Among 12 crystals of space group P2_1, we look for one with an effective electron mass of 0.38 mₑ, within 0.01 mₑ. Each candidate is calculated in turn with r2SCAN in VASP.

The table lists the minimum direct gap of every candidate, taken from earlier calculations.

| candidate | minimum direct gap (eV) |
|---|---|
| SiO2 | 6.32 |
| Ge4SnC | 0.67 |
| KAgGeS3 | 2.41 |
| SiCO4 | 7.36 |
| ZrHfO4 | 4.31 |
| SiGeN2O | 4.45 |
| Si2PN3 | 2.75 |
| WTeO6 | 2.18 |
| ZrGeO4 | 3.94 |
| NaAgGeS3 | 1.92 |
| SiGeAs2O | 1.42 |
| LiAgGeS3 | 2.17 |

Among crystals of space group P2_1, a larger minimum direct gap has mostly gone with a larger effective electron mass in earlier results, and the search uses this. First comes KAgGeS3, whose effective electron mass is 0.45 mₑ. To lower the result, we choose LiAgGeS3, whose minimum direct gap of 2.17 eV is smaller. The calculation gives 0.38 mₑ. That settles the search: this crystal is the one wanted.